Among 11 films with (11-20) faces that contain phosphorus, I looked for one with an electron affinity of 4.43 eV, within 0.04 eV, calculating the electron affinity with PBEsol in SIESTA 5.4.2 for one candidate at a time. The structures were not relaxed in these calculations but had been relaxed with PBE before. For each candidate, the band gap has been calculated previously and is given in the following table.

\begin{tabular}{lrrr}
\hline
candidate & crystal structure & film & band gap (eV) \\
\hline
GaAlP2(11-20) & P3m1 & 7.8 Å & 1.73 \\
Al3B2As3P2(11-20) & R3m & 7.5 Å & 0.81 \\
Al5P3N2(11-20) & R3m & 3.6 Å & 1.96 \\
Al5As4P(11-20) & R3m & 4.0 Å & 2.02 \\
ScAl2P3(11-20) & P-6m2 & 3.6 Å & 0.53 \\
Ga3SbAsP(11-20) & P3m1 & 6.2 Å & 0.33 \\
Ga4As3P(11-20) & R3m & 8.0 Å & 1.13 \\
InBPN(11-20) & R3m & 6.8 Å & 0.57 \\
GaInSbP(11-20) & R3m & 4.3 Å & 1.60 \\
GaInP2(11-20) & P3m1 & 8.1 Å & 1.68 \\
Al2PN(11-20) & R3m & 3.4 Å & 2.71 \\
\hline
\end{tabular}

The search was guided by a trend seen in earlier results for films with (11-20) faces that contain phosphorus, namely that a larger band gap mostly comes with a smaller electron affinity.

1. I began with InBPN(11-20), whose electron affinity came out as 4.29 eV.
2. To bring the value up, the next crystal needed a smaller band gap. I took Ga3SbAsP(11-20), with 0.33 eV, and the result was 4.62 eV.
3. Joining the last two results by a straight line suggests a band gap of about 0.47 eV. I took ScAl2P3(11-20) (0.53 eV), the nearest of those left, and obtained 4.43 eV.

That result identifies the crystal I was looking for, and no further candidates were examined.